This part concerns SrCaTe2 (P4/mmm). Using r2SCAN calculations in GPAW, I search for the thickness of a film with (110) faces at which its electron affinity is 2.576 eV, give or take 0.006 eV. For this question I am limited to the settings 9.7, 12.9, 16.2 and 19.4 Å, and I cannot place runs between them.

My first calculation was at 16.2 Å. The result is 2.560 eV. This is too low. One run does not tell me which direction to go, so I made a second run at 12.9 Å, which gives 2.559 eV. The last step went the wrong way, so I went to 19.4 Å on the other side. It gives 2.580 eV. This is within the tolerance, so I stopped the search after three runs.